Here we search among 11 crystals of three elements for a band gap of 5.36 eV. A result within 0.10 eV counts as a match. We calculate the candidates one after another with PW91 in Elk 10.4.9. The atomic positions and cell shapes come from an earlier relaxation with PBEsol. To guide the search, we can use the mean atomic mass, which is known for all candidates. Here it is:

```
candidate  structure  mean atomic mass (u)
SrTiO3          P4mm                    37
LaRu4P12        Im-3                    54
TiSiC2           R3m                    25
GaAlN2          P3m1                    31
KYS2            R-3m                    48
Na2ClF        P4/mmm                    25
ZnSiN2           R3m                    30
Ca3SnN         Pm-3m                    51
GaB3Sb4        P-43m                    74
Ga2SbAs         P3m1                    84
YIn3N4          Pmmm                    61
```

When we choose among the candidates, a pattern from earlier results helps. In crystals of three elements, those with a higher mean atomic mass mostly have a smaller band gap.

Our first choice is GaB3Sb4, and the calculation gives 0.00 eV. Too low, so next comes Na2ClF with a lower mean atomic mass of 25 u, giving 5.35 eV. That is within the tolerance, which means we have found the crystal we wanted.